For CoCu2Pd3Sn6 (P-3m1), we look for the strain along [0001] under uniaxial stress that brings the density to 8.892 g/cm³, allowing a tolerance of 0.005 g/cm³. Each run is a calculation with r2SCAN in the unnamed plane-wave code. It is worth stating the constraint explicitly: the only settings available for runs are -3, -2, -1 and 0 %.

At 0 %, the starting point, the result is 8.867 g/cm³. The value so far is too low. Since stretching a crystal usually lowers its density, the next setting should lie on the side this indicates, and so we take −2 %, which gives 8.924 g/cm³. A linear estimate from the last two runs puts the target at roughly −0.9 %. The nearest setting is −1 %, which gives 8.892 g/cm³. That meets the tolerance, and we can stop after three runs.